Which pressure gives Zn3CdTe2Se2 (Pm) a volume per atom of 26.123 Å³, within 0.030 Å³? This is found by calculation, with Stillinger-Weber in LAMMPS. No setting other than 0, 0.5, 1 and 1.5 GPa can be run.

At 0.5 GPa, the first calculation gives 26.485 Å³. The value so far is too high. Since pressure lowers the volume per atom, the next setting is 1 GPa, on the side this points to. It gives 26.293 Å³.

The last two runs, joined by a straight line, point to about 1.44 GPa. The run is made at 1.5 GPa, the nearest setting, and gives 26.107 Å³. This lies close enough to the target of 26.123 Å³, and the search stops after three runs.